Screening crystals that contain yttrium for a target formation energy

This search looked for a crystal among 9 crystals that contain yttrium whose formation energy was −2.006 eV/atom to within 0.040 eV/atom. Each candidate was calculated separately with TM in VASP 6.6.1. Values of mean nearest-neighbour distance for each candidate, taken from earlier calculations, were as follows.

```
candidate	mean nearest-neighbour distance (Å)
Y3MgN (Pm-3m)	2.6304
YTaN2 (P6_3/mmc)	2.2664
Y3CdN (Pm-3m)	2.6010
YSc2InN4 (Cmmm)	2.3145
Y3ZnN (Pm-3m)	2.5705
YCuO3 (cubic perovskite)	2.0359
Y2ScN3 (Immm)	2.3483
YN (rock salt)	2.4435
Y3CuN (Pm-3m)	2.5543
```

The choice was guided by earlier results for crystals that contain yttrium: in most of them, a larger mean nearest-neighbour distance came with a higher formation energy.

Starting with Y2ScN3, the result was −1.851 eV/atom. Since the last result exceeded the target, YTaN2 was tried next, as its mean nearest-neighbour distance of 2.2664 Å was smaller. It gave −1.565 eV/atom. With YTaN2, the value went the wrong way despite the rule of thumb, so mean nearest-neighbour distance was not the only factor. The search was continued. Being too high, the value called for a crystal with a smaller mean nearest-neighbour distance. YCuO3, at 2.0359 Å, was chosen and gave −1.978 eV/atom. This crystal met the tolerance, and the search ended with it. In total, three runs were made.